A search over the strain along [100] under uniaxial stress for a given volume per atom of Bi3SbTe5Se (Pm)

Task: find the strain along [100] under uniaxial stress that gave Bi3SbTe5Se (Pm) a volume per atom of 31.968 Å³, to within 0.010 Å³. The calculations were done with PBE+D3(BJ) in VASP. Runs could be carried out only at -2.4, -1.6, -0.8 and 0 %, so the search was restricted to these settings.

Starting at -1.6 %, we found 32.061 Å³.

The result so far was too high. Since stretching a crystal usually gives it more volume, the next run used -2.4 %, which gave 31.973 Å³.

With the result inside the tolerance around the target of 31.968 Å³, the search finished after two runs.